Our target is a mean nearest-neighbour distance of 2.602 Å for Pd8SiPb3 (P-6m2), with a tolerance of 0.002 Å. The setting we vary is the pressure, and each run uses PET-MAD-S 1.6 in UPET. Calculations are available only at the following settings: 0, 4, 8 and 12 GPa.

Our first setting is 0 GPa. The result is 2.619 Å.

The current value is too high. Since pressure usually brings the atoms closer together, the next setting has to lie on the side that corrects this, which is 4 GPa. It gives 2.602 Å. The result is within the tolerance, which ends the search.